At which biaxial strain in the (001) plane does the volume per atom of PdPb2 (I4/mcm) reach 24.89 Å³, within 0.06 Å³? This is answered with r2SCAN calculations in VASP 6.6.1. Runs are available only at 0, +1.5, +3 and +4.5 %.

At 0 % the result is 23.70 Å³. The result so far is too low, and stretching a crystal usually gives it more volume. This points to +1.5 %, which gives 24.08 Å³.

A straight line through the last two runs reaches the target at about +4.7 %. The nearest available setting, +4.5 %, gives 24.89 Å³. The target is 24.89 Å³, and this result is within tolerance. The search ends after three runs.

The following table lists each of the runs above in the order in which they were carried out.

```
strain (%)  volume per atom (Å³)
0                          23.70
1.5                        24.08
4.5                        24.89
```